For Ba3Sr5Ti8O24 (P4/mmm), the density depends on the biaxial strain in the (110) plane. The search seeks a density of 5.308 g/cm³, within 0.020 g/cm³. The calculations use LAMMPS with rigid-ion Morse. The possible settings are -1.5, 0, +1.5 and +3 %. Values between them were not calculated.

The first run, at 0 %, gives 5.433 g/cm³. The result so far was too high. Since stretching a crystal usually lowers its density, the next run used +3 %. It gave 5.206 g/cm³.

A linear estimate from the last two runs puts the target near +1.7 %. The closest setting is +1.5 %, which gives 5.319 g/cm³. The value is within the tolerance of the target, so the search stopped.